Target: a maximum zone-centre phonon frequency without LO shift of 313.52 cm⁻¹, within 20.00 cm⁻¹, among 13 crystals that contain aluminium. Each candidate is calculated in turn with PW91 in SIESTA 5.4.2. Known values of the volume per atom, from earlier calculations, are as follows.

```
candidate,structure,volume per atom (Å³)
YAlN2,R-3m,11.66
SrAl2,cubic Laves,23.72
Y4AlPd4Bi,P4/m,22.32
ScAlO3,R3c,10.05
LaAl2,cubic Laves,22.71
BaAl2,cubic Laves,25.89
AlInO3,R-3c,10.34
LuZnAlPd,F-43m,17.38
CaLiAlF6,P312,12.01
Al2Ni,I4/mmm,13.45
AlIn3BiAs3,Amm2,30.72
Al2NiRh,P4/mmm,12.89
Al2CuAg,Imm2,15.42
```

Among crystals that contain aluminium, a larger volume per atom has mostly gone with a lower maximum zone-centre phonon frequency without LO shift in earlier results, and the search uses this as a guide.

1. The first candidate is YAlN2, and its maximum zone-centre phonon frequency without LO shift comes out as 611.83 cm⁻¹.
2. Too high. Moving to a larger volume per atom, the next candidate is Y4AlPd4Bi (22.32 Å³), which gives 193.86 cm⁻¹.
3. Drawing a straight line through the last two points places the target near a volume per atom of 19.27 Å³. LuZnAlPd (17.38 Å³) is nearest among those left and gives 217.44 cm⁻¹.
4. With the result too low, the search moves to Al2Ni, whose volume per atom is 13.45 Å³, a smaller value. It yields 450.05 cm⁻¹.
5. A straight line through the last two results puts the target at a volume per atom of about 15.76 Å³. Of the remaining candidates, Al2CuAg comes nearest (15.42 Å³), and it gives 324.76 cm⁻¹.

Since this crystal fits, the search stops after five runs.